Calculations with PBEsol (VASP) were run on one candidate after the other to find which of 17 crystals of space group P6_3/mmc has a c-axis thermal expansion coefficient at 300 K of 18.46 ×10⁻⁶/K, with a tolerance of 1.00 ×10⁻⁶/K. Earlier calculations provide the formation energy of each candidate, as given in the table below.

```
candidate  formation energy (eV/atom)
RbAuTe                        -0.6291
ScAuO2                        -2.2838
YN                            -1.7624
HfBeSi                        -0.7009
BaAgSb                        -0.7952
AlInO3                        -2.3787
BaAgBi                        -0.6760
NaNbSe2                       -1.0420
BaAuAs                        -0.9513
KNbS2                         -1.2835
GaCuO2                        -1.4068
GaAuO2                        -1.2484
ReB2                          -0.4506
KNbO2                         -2.2373
K3Sb                          -0.4064
BaLiAs                        -1.0035
K3As                          -0.3207
```

For crystals of space group P6_3/mmc, earlier results indicate that the c-axis thermal expansion coefficient at 300 K is mostly larger where the formation energy is higher. This relation was used to choose candidates. To begin, KNbS2 is taken, giving a c-axis thermal expansion coefficient at 300 K of 14.18 ×10⁻⁶/K. Below target. Next is NaNbSe2, chosen for its higher formation energy (-1.0420 eV/atom), with the result 19.43 ×10⁻⁶/K. This matches 18.46 ×10⁻⁶/K within the tolerance, and the search ends with this crystal.